To identify which of 12 crystals of space group P3m1 has an elastic constant C44 of 67.9 GPa within 3.0 GPa, we compute the elastic constant C44 of individual candidates sequentially with SevenNet-0 in SevenNet 0.13.0. Previously calculated values of the mean nearest-neighbour distance are available for all candidates and are reported in the table that follows.

\begin{tabular}{lr}
\hline
candidate & mean nearest-neighbour distance (Å) \\
\hline
TaNbN & 2.1769 \\
Ca4As2S & 2.7816 \\
Zn2HgTe2Se & 2.6528 \\
Li6Ga5Cd & 2.6777 \\
Ti3Ta3Si2C4 & 2.2428 \\
ZrWN2 & 2.2223 \\
ZnSiSb2 & 2.6031 \\
AlTlAsP & 2.5087 \\
Mg2Zn3Cd3O8 & 2.0323 \\
TiNb2Co8Mo & 2.4706 \\
MgZnO2 & 1.9976 \\
AlGa2P3 & 2.3827 \\
\hline
\end{tabular}

For crystals of space group P3m1, prior data suggest that the mean nearest-neighbour distance and the elastic constant C44 move in opposite directions: a larger mean nearest-neighbour distance mostly coincides with a lower elastic constant C44. This relation is used to guide the search.

We begin with Li6Ga5Cd, for which the elastic constant C44 comes out as 3.6 GPa. This result is too low, so a crystal with a smaller mean nearest-neighbour distance is chosen next: TaNbN, with a mean nearest-neighbour distance of 2.1769 Å. It gives 68.0 GPa. Accordingly, this is the crystal in question, and the search ends here.